# Selecting a crystal by density from a set of crystals that contain silicon

Which of 8 crystals that contain silicon has a density of 6.24 g/cm³, to within 0.20 g/cm³? We calculate the density for one candidate at a time, using PBEsol in GPAW.

The mean atomic mass is already known for every candidate and is listed in the table below.

```
candidate            mean atomic mass (u)
Si4GeC5 (I-4)                          25
Si6Ge3Sn2C (P1)                        53
ZrTaSi2 (Pmmn)                         82
Si2Ge3C3 (Pm)                          39
SiGe (P6_3mc)                          50
ZrSiSnC (Pmm2)                         63
NiIrSiGe (Pm)                          88
HfTi2VSi4Ge4 (C222)                    61
```

The search is guided by a trend seen in earlier results for crystals that contain silicon. In these, the ones with a higher mean atomic mass mostly have a higher density as well.

Beginning with Si6Ge3Sn2C, we find 4.27 g/cm³. That falls short, so we pick a candidate with a higher mean atomic mass, namely ZrSiSnC (63 u), which yields 5.74 g/cm³. This is too low, so we turn to a crystal with a higher mean atomic mass: ZrTaSi2, whose mean atomic mass is 82 u. It gives 8.17 g/cm³. We now check whether any candidate remains worth computing. The results collected so far, interpreted through the rule that guided the search, indicate that the wanted crystal has a mean atomic mass between 63 u and 82 u. Among the untried candidates there is none with a mean atomic mass in that range, so the search for 6.24 g/cm³ ends here after three runs. The closest value we reached was 5.74 g/cm³, belonging to ZrSiSnC.